### Searching among crystals of space group P3m1 for a prescribed minimum optical phonon frequency

Which of 12 crystals of space group P3m1 has a minimum optical phonon frequency of 61.6 cm⁻¹, within 5.0 cm⁻¹? We calculate the minimum optical phonon frequency one candidate at a time with PBEsol+D3(BJ) in SIESTA 5.4.2. Below, each candidate is given with its volume per atom from prior calculations.

```
candidate   volume per atom (Å³)
In4Se3S                   27.077
GaInAs2                   25.183
Cd2AsBr                   29.242
GaInP2                    22.524
MgSnN2                    14.087
GaInSb2                   31.004
MgGeN2                    11.980
Zn2PBr                    22.466
ZnHgAsI                   27.908
AlIn5P6                   24.281
Al2PN                     14.775
Zn2HgTe2Se                27.702
```

Earlier results for crystals of space group P3m1 show that a larger volume per atom mostly goes with a lower minimum optical phonon frequency, which guides the choice of candidates. The search begins with In4Se3S. Its calculated minimum optical phonon frequency is 25.2 cm⁻¹. Since the value lies below the target, we choose Zn2PBr, a crystal with a smaller volume per atom (22.466 Å³). It returns 61.2 cm⁻¹. With the target of 61.6 cm⁻¹ met, this crystal is the one sought, found after two runs.